Using CHGNet 0.3.0 in the chgnet package, I vary the share of Mg replaced by Nb until the lattice parameter a of MgO (rock salt) is 4.257 Å to within 0.003 Å. The settings open to me are 0, 3.7, 6.25 and 12.5 %, and nothing else.

Starting at 12.5 %, I get 4.309 Å.

My starting point was already at the end of the range, and the result there was too high. That leaves only one direction to go, so the next run was 6.25 %, which gave 4.287 Å.

Still short of the target after a step the right way. I tried 3.7 %, further on: 4.277 Å.

Closer, but not there yet. Going further in the same direction, 0 % gives 4.257 Å.

That matches 4.257 Å within tolerance. Done.